The target is a density of 3.752 g/cm³, within 0.400 g/cm³, among 14 crystals of two elements. Calculations with PET-OMAD-S in UPET 0.3.1 were done for one candidate at a time.

Below is a table of the candidates with their mean atomic mass, which is already known.

```
candidate    structure  mean atomic mass (u)
Sb2O5           P2_1/c                 46.22
InAu            P6/mmm                155.89
ZrW2       cubic Laves                152.97
LiAg3           I4/mmm                 82.64
SiGe2         I4_1/amd                 57.78
SbTe         NiAs type                124.68
LiAl             Fd-3m                 16.96
HgSe         rock salt                139.78
Al7Sn           P4/mmm                 38.45
MgAg2             C2/m                 80.02
Si3Sn               P3                 50.74
AlRu         NiAs type                 64.03
CaIr2      cubic Laves                141.51
HfGe2             Cmcm                107.92
```

Earlier results for crystals of two elements show that those with a higher mean atomic mass mostly have a higher density, and this was used to guide the choice of candidates. I began with Sb2O5, which gives 6.612 g/cm³. As this is too high, a crystal with a lower mean atomic mass was needed, and LiAl, at 16.96 u, gives 1.787 g/cm³. A linear estimate based on the last two results suggests a mean atomic mass of about 28.88 u. Of the remaining crystals, Al7Sn (38.45 u) lies nearest to this, and its result is 3.647 g/cm³. As this falls within the tolerance, this crystal is the one sought, and no further crystals were examined.